For Zr4HfO10 (Immm), the pressure is sought at which the volume per atom equals 10.662 Å³ to within 0.020 Å³. The calculations use PBEsol in the unnamed plane-wave code. Runs may be made at 0, 3, 6 and 12 GPa. No other settings are possible.

The initial run at 0 GPa gives a value of 10.796 Å³. The value obtained is too high. Physically, pressure lowers the volume per atom. The search accordingly proceeds to 3 GPa, with a result of 10.674 Å³. The result lies within the tolerance of the target value, so the search is complete after two runs.